The aim is to determine the strain along [0001] under uniaxial stress for which TiSiC2 (P3m1) attains a uniaxial stress of 1.732 GPa, within a tolerance of 0.200 GPa. The calculations are carried out in UPET with PET-MAD-S 1.6. Calculations are available only at the following settings: -1, -0.5, +0.5 and +1 %.

At -0.5 %, the initial calculation yields -0.921 GPa. So far the result is too low. It is known that more stretching needs more tensile stress. The search therefore moves to +1 %, which yields 1.765 GPa. The result is within the tolerance, so no further run is needed. In total, two runs were made.